### Biaxial strain in its plane required for a given mean nearest-neighbour distance of NbWSe3S (single layer)

At which biaxial strain in its plane does the mean nearest-neighbour distance of NbWSe3S (single layer) come to 2.485 Å, within 0.001 Å? Calculations with PBEsol, performed in GPAW, are used to answer this. Calculations are available only at the following settings: 0, +0.8, +1.6 and +3.2 %.

An initial run is made at +1.6 % and gives 2.489 Å. With the result too high, the next setting is chosen on the side indicated by physics: stretching a crystal usually moves its atoms apart. The run at 0 % returns 2.480 Å. Using a linear estimate from the last two runs, the target lies at about +0.89 %. The nearest available setting, +0.8 %, gives 2.484 Å. This meets the tolerance, and the search is complete after three runs.